Here's the question. We have 14 films that contain oxygen. Which one has an ionisation energy of 4.40 eV, within 0.10 eV? We calculate the ionisation energy with PBEsol in GPAW 26.7.0, one candidate at a time.

We already know the mean nearest-neighbour distance of each candidate from earlier calculations. Here they are.

```
candidate      crystal structure    film  mean nearest-neighbour distance (Å)
LuVO4(001)                I4_1/a   5.5 Å                                1.794
Na2SO4(010)                 Fddd   7.3 Å                                1.723
Y2HfO5(001)                 Cmcm  10.8 Å                                2.087
ScInO3(0001)                 R-3   4.8 Å                                2.009
HfO2(010)                 P2_1/c   5.2 Å                                1.977
GeO2(0001)                P3_221   7.6 Å                                1.774
TaAlO4(010)                 C2/c   5.0 Å                                1.837
TiZnO3(0001)                 R-3   9.2 Å                                1.890
SiO2(100)               I4_1/amd   3.5 Å                                1.695
Y2Si2O7(110)                C2/m  10.7 Å                                1.744
TiO2(100)               P4_2/mnm  11.5 Å                                1.879
HfTiO4(010)             P2_12_12  10.1 Å                                1.896
CoAgO2(11-20)               R-3m   8.5 Å                                1.915
Y2TeO6(10-11)                R-3   4.9 Å                                1.967
```

We look at earlier results for films that contain oxygen. Those with a larger mean nearest-neighbour distance mostly show a lower ionisation energy. So we choose with that in mind.

We start with ScInO3(0001). Its ionisation energy comes out at 5.44 eV. The value is too high, so we move to a larger mean nearest-neighbour distance. We take Y2HfO5(001) (2.087 Å) and get 4.46 eV. That matches 4.40 eV. This is the one. It took two runs.